We want to find, among 11 crystals of three elements, a crystal with a longitudinal speed of sound of 5.39 km/s, allowing 0.10 km/s either way. The longitudinal speed of sound is calculated one candidate after another with SevenNet-0 in SevenNet. Earlier calculations give the mean nearest-neighbour distance of each candidate, as listed in the table below.

| candidate | structure | mean nearest-neighbour distance (Å) |
|---|---|---|
| SiPbO4 | F-43m | 1.693 |
| Pb2SeS | R-3m | 3.039 |
| KBiO2 | R-3m | 2.544 |
| Ni3RuSi4 | Pm | 2.336 |
| ZrSiC2 | P6_3mc | 1.950 |
| Fe2CoNi | R-3m | 2.509 |
| RbSrAu10 | P6/mmm | 2.935 |
| CoCu5S8 | R-3m | 2.257 |
| InCu2Sb | P-6m2 | 2.626 |
| ZnNiTe2 | R3m | 2.526 |
| GeSn5N8 | Pm | 1.999 |

Earlier results for crystals of three elements show that mean nearest-neighbour distance and longitudinal speed of sound mostly move in opposite directions, so that a larger mean nearest-neighbour distance tends to go with a smaller value of longitudinal speed of sound. We use this to guide the choice among the candidates.

1. The first candidate is KBiO2, and its longitudinal speed of sound comes out as 3.91 km/s.
2. That falls short, so we pick a candidate with a smaller mean nearest-neighbour distance, namely CoCu5S8 (2.257 Å), which yields 5.37 km/s.

The result meets the condition, so this is the crystal sought, found after two runs.